The task is to pick, from 11 crystals of space group Pm that contain tin, one with a density of states near the Fermi level of 0.609 states/eV per atom, allowing 0.010 states/eV per atom either way. The density of states near the Fermi level of each candidate is calculated with PBEsol in the unnamed plane-wave code, one at a time.

To guide the search, we can use the mean atomic mass of each candidate, which is already known and given in the table.

| candidate | mean atomic mass (u) |
|---|---|
| Nb3Co3Si2GeSn | 70.30 |
| Ag3Pd3Sn2 | 110.04 |
| Nb3Ni3Si2GeSn | 70.23 |
| Nb3Ir3Si2GeSn | 110.29 |
| Ag2AuSn | 132.85 |
| CuAg3Pd2Sn2 | 104.68 |
| Ge3Sn4Pb | 112.49 |
| GeSn2Pb4C | 143.86 |
| Ag5AuSn2 | 121.72 |
| Ni3Au3Sn2 | 125.55 |
| Ni3Cu3Sn2 | 75.52 |

Earlier results for crystals of space group Pm that contain tin show that those with a higher mean atomic mass mostly have a lower density of states near the Fermi level. We used this to guide our choice of candidates. The first candidate is Ni3Cu3Sn2, and its density of states near the Fermi level comes out as 0.483 states/eV per atom. We need to bring the value up, so the next crystal should have a lower mean atomic mass. We pick Nb3Ni3Si2GeSn (70.23 u) and get 0.604 states/eV per atom. This is the crystal we were looking for, so the search ends here after two runs.